Which biaxial strain in the (001) plane gives Ga4Sb2AsP (Cm) an in-plane stress of −2.09 GPa, to within 0.20 GPa? Calculations with PBEsol in ABINIT are used to find out. Consider only -1.6, -0.8, +0.8 and +1.6 %, since runs at any other setting are not possible here.

The first run, at +0.8 %, gives 0.92 GPa. The current result is too high. It is known that more stretching needs more tensile stress. The search therefore moves to −1.6 %, which gives −1.98 GPa. The result is within the tolerance of the target value, so no further run is needed. The search took two runs.